**Selecting from crystals that contain antimony by refractive index at 589 nm**

The search covers 8 crystals that contain antimony, with a refractive index at 589 nm of 4.160, within 0.070, as the aim. One candidate at a time is calculated with r2SCAN+D3(BJ) in VASP 6.6.1. The table below lists the band gap of every candidate, taken from earlier calculations.

| candidate | structure | band gap (eV) |
|---|---|---|
| Bi3SbTe4Se2 | Pm | 0.4 |
| Si2Sb2Te3S3 | P1 | 0.9 |
| Sc3SbTe4Se2 | Pm | 0.8 |
| SbAs3Te4Se2 | Pm | 0.3 |
| SiSbTe3 | R-3 | 0.7 |
| Si2Sb2TeS5 | P1 | 1.1 |
| Ga3SbTe4Se2 | Pm | 0.5 |
| SiSbTe2S | P1 | 0.9 |

Among crystals that contain antimony, a larger band gap has mostly come with a lower refractive index at 589 nm in earlier results, which guides the selection.

For Sc3SbTe4Se2, the first candidate, the refractive index at 589 nm comes out as 4.366. Since the result lies above the target, the next candidate should have a larger band gap. The choice is SiSbTe2S (0.9 eV), giving 4.398. Against expectation from the band gap, the result for SiSbTe2S lies further from the target. Further candidates follow. Since the result is too high, Si2Sb2TeS5 is taken next, with its larger band gap of 1.1 eV. It gives 4.138. This crystal is therefore the one sought, found after three runs.